For C (diamond), the thickness of a hydrogen-capped film with (110) faces was sought at which the ionisation energy equalled 3.64 eV to within 0.01 eV. The ionisation energy was calculated with vdW-DF2 using SIESTA 5.4.2. The crystal structures had been relaxed beforehand with r2SCAN. Runs were possible only at the following settings: 3.8, 8.8, 13.8 and 18.9 Å.

Starting at 8.8 Å, the calculation gave a value of 3.79 eV. The value was above the target. To establish the direction of change, a second run was made at 3.8 Å, and it gave 4.49 eV.

As the last step led away from the target, the next calculation was carried out at 13.8 Å, yielding 3.67 eV. Continuing in the same direction, the next calculation was carried out at 18.9 Å and gave 3.64 eV. The value was within the tolerance, so the search concluded after four runs.